At which pressure does the density of LaYIn2O6 (P3m1) reach 6.71 g/cm³, within 0.02 g/cm³? Calculations with CHGNet 0.3.0 in the chgnet package answer this. Calculations are available only at 0, 3, 6 and 9 GPa.

The search starts at 0 GPa, which gives 6.55 g/cm³. The value so far is too low. Since pressure raises the density, the next setting is 3 GPa, which gives 6.71 g/cm³. That is close enough to 6.71 g/cm³. The search needed two runs in all.